Which of 13 crystals that contain zinc had a formation energy of -0.946 eV/atom, within 0.030 eV/atom? To find out, we calculated the formation energy of one candidate at a time, using LDA in VASP. We already had the mean atomic mass of all candidates, as shown in the table below.

| candidate | mean atomic mass (u) |
|---|---|
| Zn5Te2S3 (I4/mmm) | 67.8 |
| Zn2HgSeS2 (Cm) | 79.1 |
| ZnPtGe2 (P-3m1) | 101.4 |
| ZnPt2Se3 (P-3m1) | 115.4 |
| ZrZn6W (P4/mmm) | 83.4 |
| ZnPbS2 (R3m) | 84.2 |
| ZrZnCu2S4 (I-42m) | 51.5 |
| NaLiZn3Te4 (F-43m) | 81.8 |
| Zn3SeS2 (Cc) | 56.5 |
| ZnCd2Pt (P4/mmm) | 121.3 |
| Zn2Ag (P6_3/mmc) | 79.5 |
| MgZnSeS (P4/mmm) | 50.2 |
| Zn4Si3GeN8 (P1) | 33.2 |

Our choice was guided by earlier results for crystals that contain zinc. In those, a higher mean atomic mass had mostly come with a higher formation energy.

Our first calculation was for ZnPtGe2, which gave -0.214 eV/atom.

The last value was too high, so we looked for a lower mean atomic mass. With 51.5 u, ZrZnCu2S4 fit, and it gave -0.880 eV/atom.

We drew a straight line through the last two results. It reached the target at a mean atomic mass of about 46.6 u, so we took MgZnSeS, the closest remaining candidate at 50.2 u. It gave -0.963 eV/atom.

Its result fell within the tolerance of the target, and we ended the search after three runs.